## Finding the number of layers at which HfS2 (CdI2 type) attains a chosen minimum direct gap

Using PBEsol in GPAW, I searched for the number of layers at which the calculated minimum direct gap of HfS2 (CdI2 type) equals 1.743 eV to within 0.010 eV. All calculations start from structures that I relaxed previously with PBE+D3(BJ). Calculations can be carried out only at the following settings: 1, 2, 3 and 5 layers.

The initial calculation at 2 layers resulted in 1.925 eV.
With the result above the target and no direction yet known, I tried 3 layers next, which gave 1.828 eV.
The value moved toward the target without reaching it. I therefore continued to 5 layers and obtained 1.748 eV.
With 1.748 eV at 5 layers, the target of 1.743 eV is met after three runs in total.